Among 13 crystals that contain caesium, the search looks for one with a minimum direct gap of 9.8 eV, within 0.3 eV. Each candidate is calculated separately with GLLB-SC in GPAW. The crystal structures were relaxed beforehand with a different method, PBE. Each candidate's mean atomic mass is available in advance and appears in the table below.

| candidate | mean atomic mass (u) |
|---|---|
| Cs2Al2SO3 (R-3m) | 50 |
| CsClO4 (F-43m) | 39 |
| Cs2SnPbBr6 (P4/mmm) | 107 |
| Cs2TeSe2 (Cmc2_1) | 110 |
| Cs3Sb2Cl9 (P321) | 69 |
| CsAsF6 (R-3) | 40 |
| Cs2CdSnI6 (P4/m) | 126 |
| CsRbSc2Se4 (C2/m) | 78 |
| CsAu3O2 (P-3m1) | 126 |
| CsSnBr3 (cubic perovskite) | 98 |
| CsGaS2 (C2/c) | 67 |
| CsTlCl3 (Fm-3m) | 89 |
| CsO (Immm) | 74 |

In crystals that contain caesium, the minimum direct gap is mostly smaller when the mean atomic mass is higher, as earlier results show. The search uses this trend to pick candidates.

The first candidate is CsAsF6, with a minimum direct gap of 8.7 eV. Since the value is below the target, a crystal with a lower mean atomic mass is chosen next. This is CsClO4, at 39 u, and it gives 9.8 eV. With this value inside the tolerance, the crystal is the one sought, and the workflow finishes after two runs.